Which of 9 crystals that contain ruthenium has a net spin moment per atom of 0.318 μB, within 0.010 μB? To find out, I calculated the net spin moment per atom of the candidates one at a time with vdW-DF-cx in SIESTA. For the structures themselves, I relied on an earlier relaxation with PBE.

For each candidate, the density of states near the Fermi level has been calculated previously and is given in the following table.

| candidate | structure | DOS within 0.2 eV of the Fermi level (states/eV per atom) |
|---|---|---|
| SrRuO3 | I4/mcm | 0.6 |
| Sr2RuSnO6 | I4/m | 0.4 |
| Ba2VRuO6 | P4/mmm | 0.4 |
| SrRuO3 | cubic perovskite | 0.6 |
| Co5NiRu | Cm | 1.5 |
| La2VRuO6 | P4/mmm | 0.5 |
| CoRu2 | CdI2 type | 1.5 |
| SrRuO3 | Imma | 0.5 |
| Co2NiRu3 | P-3m1 | 1.4 |

To choose the next candidate, I relied on earlier results for crystals that contain ruthenium: those with a higher density of states near the Fermi level mostly show a larger net spin moment per atom.

1. Starting with Ba2VRuO6, I obtained a net spin moment per atom of 0.138 μB.
2. That is too low, so I took a crystal with a higher density of states near the Fermi level next: SrRuO3 (I4/mcm), with a density of states near the Fermi level of 0.6 states/eV per atom. It gave 0.316 μB.

This is the crystal I was looking for, so the search ends here.